For Al2AsP (P3m1), we seek the biaxial strain in the (11-20) plane at which the mean nearest-neighbour distance equals 2.3610 Å within 0.0030 Å, using PBEsol calculations in VASP 6.6.1. For reference, the available settings are -4.5, -3, -1.5 and 0 %, and no others.

The first run, at 0 %, gives 2.3986 Å. The value so far is too high. Since stretching a crystal usually moves its atoms apart, the next run moves to −3 %, which gives 2.3611 Å. With this, the target of 2.3610 Å is reached within the tolerance, and no further runs are needed.